**Search among crystals that contain sulfur for a target minimum direct gap**

This entry searches 14 crystals that contain sulfur for a minimum direct gap of 1.756 eV within 0.100 eV. Each candidate is calculated in turn with PBEsol in Quantum ESPRESSO.

Candidates listed with their known mean atomic mass:

```
candidate	structure	mean atomic mass (u)
CaCdCu4Sn2S8	P-42m	56
Cd4SiS6	Cc	61
SnPb4Te3S2	R-3m	139
AlPS4	I-4	31
CsInP2S6	Imm2	50
BeCd3SeS3	R3m	65
Cd2SnPb2S5	R3m	92
Mg3Te2S	P3m1	60
K3SF	Pm-3m	34
Mg2Zn2Se3S	P3m1	56
Sr2CaS3	P-3m1	52
Ga2TeS2	I4_1md	66
Mg4Se3S	Pm	46
Sc2AlGaS6	R3	38
```

The candidates are crystals that contain sulfur. Earlier results for crystals that contain sulfur indicate that a higher mean atomic mass mostly comes with a smaller minimum direct gap, and this guides which candidate is tried.

First candidate: CaCdCu4Sn2S8, giving 0.189 eV. Too low: the search moves to a lower mean atomic mass, choosing AlPS4 (31 u). The result is 2.451 eV. A linear estimate through the last two points gives a mean atomic mass of about 39 u, so Sc2AlGaS6, at 38 u, is next. It yields 1.833 eV. This crystal is the one sought, and the search ends after three runs.